### Tuning the volume per atom of HfTiO4 (C2) by adjusting the biaxial strain in the (001) plane

At what biaxial strain in the (001) plane does the volume per atom of HfTiO4 (C2) reach 12.829 Å³, to within 0.020 Å³? Calculations with PET-OMat-S in UPET 0.3.1 answer the question. Any answer has to come from a short list, since runs are available at -2, -1, 0, +1 and +2 % and nowhere in between.

Starting at 0 %, we obtain 13.006 Å³.

At this point the value is too high. It is well established that stretching a crystal usually gives it more volume, so -1 % is the sensible next step. It gives 12.907 Å³.

The linear estimate from the two latest runs is about -1.8 %. Running at -2 %, the nearest possible setting, gives 12.819 Å³.

That lies within the tolerance, and no further runs are needed.